The aim is an ionisation energy of 5.41 eV, within 0.03 eV, among 8 films with (110) faces. Each candidate gets its own LDA calculation in GPAW 26.7.0. For the structures, a prior PBEsol relaxation was used. Band gaps for each candidate, from earlier calculations:

```
candidate     crystal structure                    film  band gap (eV)
HgS(110)                      –  12 Å, S at the surface          0.388
AlP(110)            zinc blende                   5.8 Å          0.305
Ta2O5(110)                 Cmmm                  11.1 Å          2.330
InAlN2(110)               I-42d                   5.0 Å          0.680
SnS(110)                   Pnma                   5.6 Å          0.831
GaAgSe2(110)              I-42d                   4.2 Å          2.124
ZnSe(110)                     –  8 Å, Se at the surface          1.860
GaCuSe2(110)              I-42d                   7.9 Å          1.061
```

Among films with (110) faces, a larger band gap has mostly gone with a higher ionisation energy in earlier results, so the choice is made with that in mind.

InAlN2(110) is calculated first and gives 5.35 eV.

Since this falls short, a candidate with a larger band gap is chosen: SnS(110) (0.831 eV), which returns 5.39 eV.

That matches the target within tolerance, and the search ends with this crystal.